Finding the share of Cl replaced by H at which NaCl (rock salt) attains a chosen Debye temperature

At what share of Cl replaced by H does NaCl (rock salt) reach a Debye temperature of 299.46 K, within 10.00 K? I addressed this with a series of PBE calculations in Quantum ESPRESSO. Calculations can be carried out only at the following settings: 0, 25, 75 and 100 %.

I started the search at 25 %, which gave 326.49 K. With the result above the target and no direction yet known, I tried 0 % next, which gave 301.86 K. This is close enough to 299.46 K to fall within the tolerance, so no further runs were needed.